Target: a maximum zone-centre phonon frequency without LO shift of 717.9 cm⁻¹, within 30.0 cm⁻¹, among 12 crystals that contain tin. Candidates are computed in turn with PBEsol in the unnamed plane-wave code. Each candidate's mean nearest-neighbour distance, taken from earlier calculations:

| candidate | structure | mean nearest-neighbour distance (Å) |
|---|---|---|
| Ge5SnN8 | R-3m | 1.9449 |
| Y3Mg2Sn | P-3m1 | 3.1562 |
| SiSn2C | P2_1/m | 2.0600 |
| SnC7 | Cm | 1.5309 |
| Ti12TlSnPb2 | P-6m2 | 2.8804 |
| YTiSn | P4/nmm | 2.9413 |
| HgSn2Te2Se | I4/mmm | 2.8764 |
| SnS | rock salt | 2.8698 |
| Sr2RuSnO6 | I4/m | 2.1052 |
| Mg2TiSnO6 | Pmm2 | 1.9261 |
| InCu6Sn | Fm-3m | 2.6849 |
| SiSnPb2P4 | I-4 | 2.4432 |

Earlier results for crystals that contain tin show that a larger mean nearest-neighbour distance mostly goes with a lower maximum zone-centre phonon frequency without LO shift, which guides the choice. Starting with SnS, the calculated maximum zone-centre phonon frequency without LO shift is 37.9 cm⁻¹. To go up, the next choice is Ge5SnN8, whose mean nearest-neighbour distance of 1.9449 Å is smaller. It gives 800.7 cm⁻¹. The linear estimate from the last two results is a mean nearest-neighbour distance of about 2.0453 Å. The closest remaining candidate is SiSn2C, at 2.0600 Å: 706.9 cm⁻¹. The result for SiSn2C, 706.9 cm⁻¹, lies close enough to 717.9 cm⁻¹. This took three runs.